A target density for B3PN2 (I-4m2) and the strain along [100] under uniaxial stress that yields it

We vary the strain along [100] under uniaxial stress for B3PN2 (I-4m2). The goal is a density of 3.258 g/cm³, within 0.005 g/cm³. The calculations use PBEsol in VASP 6.6.1. The runs are limited to 0, +1.5, +3 and +4.5 %.

We start at +1.5 %. The result is 3.294 g/cm³. Our value is too high. It is known that stretching a crystal usually lowers its density. This points to +3 % as the next setting. With +3 %, the value is 3.259 g/cm³. This value is close enough to the target. No further runs are needed.